This search looked among 10 crystals that contain silicon for one with a band gap of 6.63 eV, within 0.20 eV, calculating one candidate after another with HSE06@PBE in GPAW. The crystal structures had been relaxed with PBE beforehand. The candidates, with their mean atomic mass as already known:

| candidate | mean atomic mass (u) |
|---|---|
| WSiGeS6 (P2) | 53.0 |
| HfSi2SnO8 (Pmmm) | 40.1 |
| Y2Si2O7 (C2/m) | 31.5 |
| ZnSiS3 (R3c) | 37.9 |
| Mg6SiGeSn (Imm2) | 40.6 |
| Mg4ZrSiO8 (C2/m) | 24.6 |
| Si2GeCO8 (C2) | 22.4 |
| HfSiGeN4 (P2_1/m) | 47.9 |
| Si14GeC (P-42m) | 29.9 |
| Si9SnC2 (P3) | 33.0 |

Previous results for crystals that contain silicon indicated that the band gap mostly fell as the mean atomic mass rose, those with a higher mean atomic mass having a smaller band gap. The search followed this.

The calculation for Si9SnC2, taken first, gave 1.20 eV. The result was too low. Next came Si2GeCO8, with a lower mean atomic mass of 22.4 u, which gave 6.48 eV. That result was within the tolerance, and the search among the crystals ended with this one.